Let us ask at what biaxial strain in the (0001) plane the mean nearest-neighbour distance of BaTiO3 (R3m) equals 2.059 Å, allowing a tolerance of 0.001 Å. The answer comes from calculations with PET-OMat-S+D3(BJ), made in UPET. For this question the available settings are -2.4, -1.2, 0, +1.2 and +2.4 %, and the answer must be drawn from among them.

The search starts at 0 %, where the calculation gives 2.065 Å.

That lies above the target, but from one point we cannot yet tell the direction. A second run at +2.4 % gives 2.059 Å.

This is close enough to the target, and no further run is needed.